**Finding the pressure that gives Ni3Cu3Sn2 (Pmm2) a chosen lattice parameter a**

The question: at which pressure does the lattice parameter a of Ni3Cu3Sn2 (Pmm2) reach 4.26 Å, within 0.01 Å? Calculations with PBE in VASP answer it. Runs are available only at 0, 2, 4 and 6 GPa.

At 0 GPa, the first run yields 4.31 Å. So far the value is too high. We know that pressure usually shortens the lattice parameters. The search therefore moves to 2 GPa. The result is 4.29 Å. Right direction, not yet far enough. The run at 4 GPa yields 4.28 Å. The last step helped but fell short. Going on to 6 GPa gives 4.26 Å. The target is reached at 6 GPa, with 4.26 Å. This took four runs.